For YNbO4 (P-4m2), the pressure is varied until the lattice parameter c reaches 5.3417 Å, within 0.0070 Å. Each value comes from PBEsol in ABINIT 10.8.3. Runs are restricted to 0, 4, 8 and 12 GPa, and no other settings can be requested.

Starting at 4 GPa, the result is 5.2884 Å.

So far the result is too low. It is known that pressure usually shortens the lattice parameters, so 0 GPa is the next setting to try. It gives 5.3449 Å.

This is within the tolerance, so the search ends.